**Search among crystals that contain barium for a wanted mean nearest-neighbour distance**

Of 9 crystals that contain barium, which reaches a mean nearest-neighbour distance of 2.90 Å (tolerance 0.02 Å)? Each candidate is calculated in turn with WC in SIESTA.

The mean atomic mass is already known for each candidate:

| candidate | structure | mean atomic mass (u) |
|---|---|---|
| Ba2SrCaO8 | Immm | 44.2 |
| BaHf2PbO6 | P4/mmm | 79.8 |
| BaSnTeS | Pmm2 | 103.9 |
| BaGeO3 | cubic perovskite | 51.6 |
| BaF2 | fluorite | 58.4 |
| BaSrZrTiO6 | Pmmm | 46.0 |
| Ba2TiPbO6 | Fm-3m | 62.6 |
| Ba3ZrTi2O9 | Cmmm | 49.5 |
| K2BaGeO4 | I-4 | 44.0 |

For crystals that contain barium, mean atomic mass and mean nearest-neighbour distance have mostly risen together in earlier results: a higher mean atomic mass, a larger mean nearest-neighbour distance. Candidates are picked accordingly. Starting with BaHf2PbO6, the mean nearest-neighbour distance comes out as 2.23 Å. A higher mean atomic mass should raise the result. Candidate BaSnTeS (103.9 u) gives 2.91 Å. The target was 2.90 Å, and this crystal meets it. Search stopped after two runs.